Goal: among 13 crystals of space group Imma, find one whose Debye temperature is 763.74 K within 10.00 K. Calculations use MACE-MPA-0 in MACE, one crystal at a time. Each candidate's mean atomic mass is given here:

```
candidate  mean atomic mass (u)
FeCoB2                       34
HfVMn                        95
MgGa2O4                      33
Y2NbBiO7                     54
Sr2ZrHfP4                    71
Hf2SiN4                      63
TiVMn                        51
AlNiCu                       50
MnFeNi5Pt                    75
Sr3SiS                       65
ZrVMn                        66
TiAlCu                       46
Sr3SiO                       61
```

In crystals of space group Imma, a lower Debye temperature mostly goes with a higher mean atomic mass, according to earlier results. This guides the search.

The search begins with MnFeNi5Pt. The result is 450.80 K.

The value is below the target. We move to a lower mean atomic mass and try FeCoB2 (34 u), which gives 770.09 K.

This crystal is the one we were looking for.